Find the pressure for which the mean nearest-neighbour distance of Ba2MgIrO6 (Fm-3m) is 2.1016 Å, to within 0.0030 Å. The mean nearest-neighbour distance comes from PET-OMat-S calculations in UPET. The available settings are 0, 5, 10 and 20 GPa. There are no runs at any other setting.

We start at 0 GPa. That gives 2.1679 Å.

We know that pressure usually brings the atoms closer together. With the current value too high, that points to 5 GPa, and the run there gives 2.1474 Å.

Draw a straight line through the last two points: it hits the target near 16.2 GPa. We take 20 GPa, the closest setting, and get 2.1009 Å.

That is within the tolerance, so the search stops here.